# Search over biaxial strain in the (001) plane for a target minimum direct gap of KNbO3 (cubic perovskite)

The aim was to find the biaxial strain in the (001) plane at which the minimum direct gap of KNbO3 (cubic perovskite) reached 2.11 eV, within 0.01 eV. This was answered with PBEsol calculations in SIESTA 5.4.2. Only the settings 0, +0.75, +1.5 and +2.25 % were available for the runs.

The first run, at +0.75 %, gave 2.07 eV.

Too low so far. One run alone could not show the direction, and a second was made at 0 %, with 2.10 eV.

This was close enough to 2.11 eV, and the search was closed after two runs.